### Tuning the mean nearest-neighbour distance of Eu2MgO3 (Immm) by varying the biaxial strain in the (010) plane

In this example, the biaxial strain in the (010) plane is sought at which the mean nearest-neighbour distance of Eu2MgO3 (Immm) reaches 2.298 Å, within 0.003 Å. The question is answered by calculations with MACE-MPA-0 in MACE. The choice of settings is limited, since a run can be set up only at -2.4, -1.6, -0.8 and 0 %.

The first run is made at 0 %, and a value of 2.313 Å is obtained.

So far the result is too high. It is known that stretching a crystal usually moves its atoms apart. Accordingly, -1.6 % is tried next, and 2.279 Å is obtained.

From the last two runs, a straight line gives about -0.71 % for the target. The closest available setting, -0.8 %, is chosen, and 2.296 Å is found.

This is within the tolerance, so the search is complete.